Locating a target value of elastic constant C11 among crystals that contain cobalt

This section describes a search among 14 crystals that contain cobalt for an elastic constant C11 of 310.4 GPa (tolerance 8.0 GPa). Candidates were calculated sequentially with PET-OMat-S in UPET. Each candidate's volume per atom is already known from earlier calculations, and the values are tabulated as follows.

| candidate | volume per atom (Å³) |
|---|---|
| CaLi9Co2 (P6/mmm) | 17.7 |
| Fe2Co2Pd3 (I4mm) | 13.2 |
| Al3Co3CuPt (P4mm) | 12.2 |
| Co2NiGe6 (P-3m1) | 15.2 |
| CrCo3 (R-3m) | 10.8 |
| VMn5Co4 (P4/mmm) | 11.8 |
| LaMg2Co9 (R-3m) | 13.9 |
| AlCoCu (P3m1) | 12.4 |
| Fe4Co5Ni (P4/mmm) | 11.3 |
| Co4C (Pm-3m) | 10.2 |
| Zn2CoAu (P4/mmm) | 14.0 |
| Mn3In2Co3 (P-4m2) | 14.3 |
| Fe5Co2Ni2Pt (P4/mmm) | 12.0 |
| FeCo3Se8 (R-3) | 16.6 |

Earlier results for crystals that contain cobalt show that those with a larger volume per atom mostly have a lower elastic constant C11, and this trend was used to guide the choice of candidates. The first candidate is CaLi9Co2, for which the elastic constant C11 comes out at 40.3 GPa. Being below the target, this result points to a smaller volume per atom. CrCo3, with 10.8 Å³, was therefore calculated next and gives 309.9 GPa. Its value matches the target of 310.4 GPa within the tolerance, so this is the crystal being looked for.